This section locates, by PET-MAD-S 1.6 calculations in UPET 0.3.1, the biaxial strain in the (10-10) plane for which the volume per atom of GaBO3 (R-3c) equals 8.713 Å³ within 0.020 Å³. Calculations are available only at 0, +1, +2 and +3 %.

The first run, at 0 %, gives 8.588 Å³.

The value so far is too low. Since stretching a crystal usually gives it more volume, the next run used +2 %, which gave 8.834 Å³.

Drawing a straight line through the last two results gives about +1.0 % for the target. At +1 %, the nearest setting available, the result is 8.711 Å³.

The target of 8.713 Å³ is thus met within the tolerance, and the search stops here.